Pressure required for a target shortest interatomic distance in PbTiO3 (cubic perovskite)

At which pressure does the shortest interatomic distance of PbTiO3 (cubic perovskite) reach 1.926 Å, within 0.003 Å? Calculations with PBEsol in the unnamed plane-wave code answer this. Runs are available only at -2, -1, 0, 0.9, 2.1, 4.5, 9, 15, 22.5 and 30 GPa.

Starting at 0 GPa gives a value of 1.960 Å. It is known that pressure usually brings the atoms closer together. The value so far being too high, 0.9 GPa was chosen next and gave 1.957 Å. A linear estimate from the last two results puts the target near 10.20 GPa. The closest setting is 9 GPa, which gives 1.932 Å. The change was in the right direction but too small. Going further, to 22.5 GPa, gives 1.898 Å. A setting between 9 GPa and 22.5 GPa, 15 GPa, is tried next because the target lies there. It gives 1.916 Å. Settings 9 GPa and 15 GPa are neighbours, and the target of 1.926 Å lies between their results. Neither result falls within the tolerance. The closest is 9 GPa, with 1.932 Å. A linear interpolation between the two reaches the target at about 11.25 GPa.